A search among crystals of space group Pm that contain nitrogen for a given band gap

We calculate the band gap of 11 crystals of space group Pm that contain nitrogen one after the other with PBE0@PBE in GPAW, until a value lies within 0.100 eV of 1.786 eV. Lattice parameters and atomic positions were fixed at the values from a PBE relaxation.

The mean atomic mass of each candidate is known in advance:

<table>
<tr><th>candidate</th><th>mean atomic mass (u)</th></tr>
<tr><td>GeSn2C3N8</td><td>32.7</td></tr>
<tr><td>AlIn3N4</td><td>53.4</td></tr>
<tr><td>GaAl3N4</td><td>25.8</td></tr>
<tr><td>Hf3Si3N8</td><td>52.3</td></tr>
<tr><td>AlGa3In4N8</td><td>50.5</td></tr>
<tr><td>SiGe5N8</td><td>35.9</td></tr>
<tr><td>ZrHfSi2Ge2N8</td><td>41.7</td></tr>
<tr><td>ZrSi2N4</td><td>29.1</td></tr>
<tr><td>Si5GeN8</td><td>23.2</td></tr>
<tr><td>GeSn5N8</td><td>55.6</td></tr>
<tr><td>Si4GeSnN8</td><td>29.7</td></tr>
</table>

Earlier results show a trend for crystals of space group Pm that contain nitrogen. Those whose mean atomic mass is higher mostly have a smaller band gap, and this guides the selection.

Candidate 1, ZrHfSi2Ge2N8, yields 3.923 eV. That is too high, so a crystal with a higher mean atomic mass comes next: GeSn5N8, with a mean atomic mass of 55.6 u. It gives 1.816 eV. The search therefore ends: this is the crystal sought.